**Which of the crystals of the CsCl type meets a volume per atom target**

One candidate at a time, the volume per atom is calculated with r2SCAN in VASP until one of 15 crystals of the CsCl type gives 31.0 Å³ within 0.9 Å³.

Listed below, the mean atomic mass of every candidate, known beforehand.

| candidate | mean atomic mass (u) |
|---|---|
| KCl | 37.3 |
| NiSi | 43.4 |
| PtGe | 133.9 |
| MnAs | 64.9 |
| NiO | 37.3 |
| FeSi | 42.0 |
| MgB | 17.6 |
| BiTe | 168.3 |
| RbBr | 82.7 |
| LaTl | 171.6 |
| NiCl | 47.1 |
| BAs | 42.9 |
| CoSi | 43.5 |
| MgO | 20.2 |
| TaRu | 141.0 |

For crystals of the CsCl type, mean atomic mass and volume per atom have mostly risen together in earlier results: a higher mean atomic mass, a larger volume per atom. Candidates are picked accordingly.

Starting with TaRu, the volume per atom comes out as 15.8 Å³.

A higher mean atomic mass should raise the result. Candidate LaTl (171.6 u) gives 31.5 Å³.

This crystal is the one sought. Search complete.